Target maximum zone-centre phonon frequency without LO shift: candidates among crystals that contain manganese

Which of 11 crystals that contain manganese has a maximum zone-centre phonon frequency without LO shift of 201.5 cm⁻¹, within 6.0 cm⁻¹? We calculate the maximum zone-centre phonon frequency without LO shift one candidate at a time with r2SCAN in VASP 6.6.1. Earlier calculations give the mean nearest-neighbour distance of each candidate:

```
candidate,structure,mean nearest-neighbour distance (Å)
MnAlRu2,Heusler,2.577
MnRu,CsCl type,2.595
Mn2AlCo,F-43m,2.558
MnPtSn,half-Heusler,2.688
MnCo2Ge,Heusler,2.463
MnAlCo2,Heusler,2.451
MnAuSb,half-Heusler,2.781
MnPtSi,half-Heusler,2.523
MnAlCu2,Heusler,2.560
MnInNi2,Heusler,2.613
MnPd,CsCl type,2.692
```

In earlier results for crystals that contain manganese, the mean nearest-neighbour distance and the maximum zone-centre phonon frequency without LO shift mostly moved in opposite directions, with a larger mean nearest-neighbour distance matching a lower maximum zone-centre phonon frequency without LO shift. This informs which candidate comes next. Starting with MnAlRu2, we obtain 340.7 cm⁻¹. This is too high, so the next candidate has a larger mean nearest-neighbour distance: MnAuSb, with 2.781 Å. It gives 136.1 cm⁻¹. Linear estimate from the last two results: a mean nearest-neighbour distance of about 2.716 Å. The nearest remaining candidate, MnPd at 2.692 Å, gives 205.2 cm⁻¹. This is within the tolerance, so this crystal is the one sought.